Our question is simple to state: what pressure brings the density of RbHgBr3 (cubic perovskite) to 5.60 g/cm³, to within 0.03 g/cm³? Calculations with r2SCAN in GPAW will tell us. Runs are available at 0, 1, 2, 3 and 4 GPa and at no other settings.

Starting at 0 GPa, the calculation returns 5.02 g/cm³. Our current value is too low. Because pressure raises the density, the next run uses 2 GPa, and the result is 5.34 g/cm³. The straight line through our last two points crosses the target near 3.6 GPa. Running at 4 GPa, the closest setting, gives 5.60 g/cm³. This result is close enough to the target, so the search stops after three runs.